Strain normal to the plane of AlP (zinc blende) as a function of biaxial strain in the (001) plane

We determine, with PBEsol in VASP 6.6.1, the biaxial strain in the (001) plane at which AlP (zinc blende) attains a strain normal to the plane of -1.1 % to within 0.2 %. Calculations are available only at -2, -1, +1 and +2 %.

The first run, at +2 %, gives -2.1 %. The value is too low. Since a crystal that is stretched in a plane usually gets thinner across it, the next setting is +1 %, which gives -1.1 %. With this result within tolerance, the search for -1.1 % ends.